At which share of P replaced by As does the density of BP (wurtzite) come to 5.4 g/cm³, within 0.1 g/cm³? The question is addressed by calculations with LDA, carried out in GPAW. Runs can be carried out at 0, 25, 50, 75 and 100 %, and at no other settings.

At 75 %, the initial calculation yields 4.9 g/cm³. The value is too low. Since one run alone does not indicate the direction, a second calculation follows at 25 %, yielding 3.7 g/cm³.

Drawing a straight line through the two most recent results puts the target near 96 %. The closest setting that can be used, 100 %, yields 5.4 g/cm³. In total three runs were needed, as this result falls within the tolerance.

The following table collects every run described in this article, arranged in the sequence in which it was performed.

| share replaced (%) | density (g/cm³) |
|---|---|
| 75 | 4.9 |
| 25 | 3.7 |
| 100 | 5.4 |